The aim is to find the biaxial strain in the (001) plane that brings the in-plane stress of Si3GeC6 (Cm) to 7.389 GPa within 0.800 GPa. We calculate this with PBE in GPAW. We compute this quantity only at -2, -1, +1 and +2 %.

At -2 %, the calculation yields -7.912 GPa. The value so far is too low. Since more stretching needs more tensile stress, the next run uses -1 %, which gives -3.873 GPa. The straight line through the two most recent points crosses the target at roughly +1.8 %. Running at +2 %, as close as the settings allow, gives 7.270 GPa. This run satisfies the tolerance and completes the search.

The table below lists all runs described above in the order in which we performed them.

| strain (%) | in-plane stress (GPa) |
|---|---|
| -2 | -7.912 |
| -1 | -3.873 |
| 2 | 7.270 |